### Finding the biaxial strain in the (11-20) plane that gives Ir (hcp) the wanted density

The question was at which biaxial strain in the (11-20) plane the density of Ir (hcp) comes to 21.023 g/cm³, within 0.080 g/cm³. I answered it by calculations with PBE in Quantum ESPRESSO 7.5. Runs are possible only at the following settings: -3, -1.5, 0, +1.5 and +3 %.

At 0 %, the first calculation gave 21.957 g/cm³.

It is known that stretching a crystal usually lowers its density. As the value was too high, the next run used +3 %, and the result was 21.078 g/cm³. With this result the target is met within the tolerance, after two runs.